## Controlling the minimum direct gap of MoSe2 (single layer) through the strain along the line at right angles to a shortest lattice vector under uniaxial stress

A search was made for the strain along the line at right angles to a shortest lattice vector under uniaxial stress at which the minimum direct gap of MoSe2 (single layer) equals 1.36 eV to within 0.01 eV, using GFN1-xTB as implemented in tblite. Only the settings -1.2, 0, +1.2 and +2.4 % can be examined, as the runs are restricted to these values.

At 0 %, the initial run yields 1.30 eV. To learn how the value responds, a second run at +2.4 % follows the first, too low, result. It gives 1.20 eV. The straight line connecting the two latest results crosses the target at about −1.4 %, and the nearest available choice, −1.2 %, gives 1.36 eV. That result falls within the tolerance, which brought the search to an end.